We look for a density of states near the Fermi level of 0.37 states/eV per atom, within 0.02 states/eV per atom, among 10 crystals that contain hafnium. Each candidate is calculated in turn with PBEsol in FLEUR MaX-R8.1. These values rest on structures relaxed earlier with LDA.

We already have the mean atomic mass for all candidates, as listed here.

| candidate | structure | mean atomic mass (u) |
|---|---|---|
| Hf2W2N5 | C2/m | 88.30 |
| Hf2Al3Au | R-3m | 105.82 |
| HfTiVO6 | P3m1 | 41.48 |
| ZrHfC2 | P4/mmm | 73.43 |
| Hf2Ag | I4/mmm | 154.95 |
| HfTaN2 | P-6m2 | 96.86 |
| Hf2Ta3 | C2/m | 179.97 |
| HfTiN2 | P4/mmm | 63.59 |
| Hf3Ga3In2 | P-6m2 | 121.78 |
| Hf2NiPtSi4 | Pm | 90.39 |

For crystals that contain hafnium, earlier results suggest that mean atomic mass and density of states near the Fermi level rise together: a higher mean atomic mass usually means a higher density of states near the Fermi level. This is how the candidates are chosen.

1. We start with HfTiVO6. Its density of states near the Fermi level comes out as 0.31 states/eV per atom.
2. That is below the target, so the next candidate has a higher mean atomic mass: HfTiN2, at 63.59 u. It gives 0.38 states/eV per atom.

This crystal is the one that was looked for, so the search stops here.